## Finding the thickness of a film with (100) faces that gives ZrSiO4 (I-4m2) its target ionisation energy

The question for ZrSiO4 (I-4m2) is at which thickness of a film with (100) faces its ionisation energy reaches 5.91 eV, within 0.03 eV. We are answering it with PBEsol calculations in GPAW 26.7.0. Only 3.7, 5.6, 7.4 and 9.3 Å are open to us as settings for the runs.

Starting from 3.7 Å, we get 7.37 eV. A value that is too high from the very end of the range narrows things down to one side. Our next run therefore used 5.6 Å, and it returned 5.91 eV. With that inside the tolerance, we can stop. The search used two runs altogether.